# Notes on share of Si replaced by Ge and the target mean nearest-neighbour distance of Si3Sn (P3m1)

Question: at which share of Si replaced by Ge does the mean nearest-neighbour distance of Si3Sn (P3m1) reach 2.5066 Å, within 0.0050 Å? Calculations with PBE in CP2K 2026.2 are used to find out. Runs can be done only at 0, 33.3, 66.7 and 100 %.

Beginning with 0 %, the value comes out at 2.4370 Å.

Too low on the first run, which already used an extreme setting. The remaining choices all lie on one side. Trying 66.7 %: 2.5044 Å.

That is within the tolerance of the target, so the search stops here.